Which biaxial strain in the (10-10) plane gives CdZnS2 (P6_3mc) an in-plane stress of 1.07 GPa, within 0.20 GPa? Runs with LDA in SIESTA settle it. Calculations can be done at -2, -1, +1 and +2 % and at no other setting.

First run: +2 %, result 2.19 GPa. The value so far is too high. Since more stretching needs more tensile stress, the next setting is −1 %. It gives −1.10 GPa. A linear estimate from the last two runs puts the target near +1.0 %. The closest setting, +1 %, gives 1.10 GPa. That result is close enough to 1.07 GPa. The search stops after three runs.